# On the strain along [0001] under uniaxial stress required for a given band gap of TiSi2C3 (P3m1)

The aim is to find the strain along [0001] under uniaxial stress at which the band gap of TiSi2C3 (P3m1) equals 0.85 eV, within a tolerance of 0.01 eV. The calculations use PBE in GPAW. The set of settings at which calculations were possible is limited to 0, +1, +2 and +3 %.

The starting point is 0 %, for which the calculation returns 0.94 eV.

A value that is too high at an extreme setting leaves only one direction open. Accordingly, +1 % was examined next, and it gave 0.85 eV. The result is therefore within the tolerance, and the search concludes.